The question is at what biaxial strain in the (001) plane the strain normal to the plane of TaNbAl2O8 (Cm) equals 0.455 %, give or take 0.100 %. Each run is a MACE-MPA-0+D3(BJ) calculation in MACE. The available settings are -1.5, -0.75, +0.75 and +1.5 %, and no others.

A first run at +1.5 % comes out at -0.900 %. We are too low at the moment. Since a crystal that is stretched in a plane usually gets thinner across it, -0.75 % is the sensible next step. It comes out at 0.486 %.

That meets the target. At -0.75 %, the value is 0.486 %, and the search took two runs. If exactly 0.455 % is wanted, interpolation between runs points to about -0.700 %.